We sought the pressure at which the elastic constant C12 of SiGe (zinc blende) reaches 78.56 GPa, within 1.00 GPa, using PBEsol calculations in VASP 6.6.1. The accessible settings are restricted to 0, 1.5, 3, 4.5 and 6 GPa.

A first calculation at 0 GPa yielded 52.73 GPa. At the end of the range, the first run fell short of the target. This leaves only settings on one side as candidates. We therefore turn to 1.5 GPa. It gives 58.91 GPa.

A straight line through the last two runs reaches the target at about 6.3 GPa. The nearest available setting is 6 GPa, which gave 78.25 GPa. This lies within the tolerance of the target value. No further runs are needed.